**Finding the pressure that gives Ti2PN (P4/mmm) a target density**

Using CP2K 2026.2 at the PBE level, we searched for the pressure giving Ti2PN (P4/mmm) a density of 4.825 g/cm³, within 0.010 g/cm³. The settings open to us are limited to 0, 3, 6, 9 and 12 GPa.

The run at 0 GPa comes out at 4.600 g/cm³.

Because pressure raises the density, a result that is too low calls for a move towards 3 GPa. That run gives 4.677 g/cm³.

Linearly, the target should lie near 8.8 GPa. The closest setting available is 9 GPa, and it gives 4.821 g/cm³.

That meets the tolerance, and the search finishes after three runs.